**Searching crystals of three elements for a target density**

This search asks which of 11 crystals of three elements reaches a density of 2.942 g/cm³, within 0.300 g/cm³. The density is computed for a single candidate at each step, with r2SCAN in the unnamed code.

For every candidate, the mean atomic mass is already known and listed here.

| candidate | structure | mean atomic mass (u) |
|---|---|---|
| Ba4ClF7 | Pm | 59.8 |
| SrNiGe3 | I4mm | 72.8 |
| RhIrMo6 | Pm-3 | 108.9 |
| TaW6Mo | R-3m | 172.5 |
| Ti3AlRu2 | P4/mmm | 62.1 |
| Mg2SiO4 | P-3m1 | 20.1 |
| TaAl10W | P312 | 52.9 |
| TaGeC2 | P3m1 | 69.4 |
| TiTaRu2 | P4/mmm | 107.7 |
| Ag3PO4 | R3c | 52.3 |
| LiGaS2 | I-42d | 35.2 |

Earlier results give us a hint for crystals of three elements. Those whose mean atomic mass is higher mostly have a density that is higher, so we pick candidates with that in mind.

Our first calculation is for TiTaRu2, and it gives a density of 11.901 g/cm³.

Too high. We move to Mg2SiO4, whose mean atomic mass is lower at 20.1 u, and get 3.202 g/cm³.

Mg2SiO4 meets the target with 3.202 g/cm³, after two runs.